This entry records a search over biaxial strain in the (11-20) plane for Mn3Co2O5 (R-3m). The target is a density of 5.686 g/cm³, within 0.005 g/cm³, and each run is a CHGNet 0.3.0 calculation in the chgnet package. The available runs cover -2.25, -1.5, -0.75 and 0 % and nothing in between.

At 0 % the result is 5.619 g/cm³. At this point the value was too low, and it is known that stretching a crystal usually lowers its density. Following that, I tried -1.5 %, which gave 5.687 g/cm³. This result meets the target within the tolerance, and two runs were enough.